The aim was to find the biaxial strain in the (0001) plane at which the density of Sc2Al2InN5 (R-3m) came to 5.164 g/cm³, within 0.020 g/cm³. The runs used PBEsol in VASP 6.6.1. Only a fixed set of settings was available for the simulations: 0, +1.5, +3 and +4.5 %.

Starting at 0 %, the calculation returned 5.292 g/cm³. With the current value too high, the search drew on a basic fact: stretching a crystal usually lowers its density. Following it, the next run was made at +3 % and gave 5.049 g/cm³. According to a linear estimate from the last two points, the target lay at about +1.6 %. The run at +1.5 %, the nearest setting, gave 5.168 g/cm³. That was close enough to 5.164 g/cm³, and the search ended after three runs.